Screening crystals that contain tin by effective electron mass

The task is to identify which of 13 crystals that contain tin has an effective electron mass within 0.04 mₑ of 0.82 mₑ, calculating the effective electron mass with LDA in GPAW for one candidate at a time. All calculations used structures relaxed beforehand with r2SCAN+rVV10. For each candidate, the band gap is known from earlier calculations:

\begin{tabular}{lrr}
\hline
candidate & structure & band gap (eV) \\
\hline
CdSn5S6 & Pm & 0.509 \\
Si3SnO6 & R3 & 1.367 \\
GeSnS4 & P-3m1 & 0.537 \\
MgSnP2S6 & C2 & 1.534 \\
Sn4Se3S & Pm & 0.594 \\
GeSnSe2 & Pm & 0.590 \\
Sn4TeSeS2 & Pm & 0.411 \\
SnPb3O6 & R3 & 1.806 \\
GeSnSeS & Pm & 0.658 \\
Ge3SnO6 & R3 & 2.761 \\
HfPt2SnS8 & P2/m & 0.757 \\
SnICl & Pnma & 2.260 \\
SrSnBr4 & P4/nmm & 2.317 \\
\hline
\end{tabular}

Earlier results show a trend for crystals that contain tin. Those whose band gap is larger mostly have a larger effective electron mass, and this guides the selection.

The first candidate is GeSnSe2, with an effective electron mass of 0.31 mₑ. Below target, so the search moves to SnPb3O6, with a larger band gap (1.806 eV), and obtains 0.78 mₑ. This crystal fits the requirement within the tolerance, which completes the search after two runs.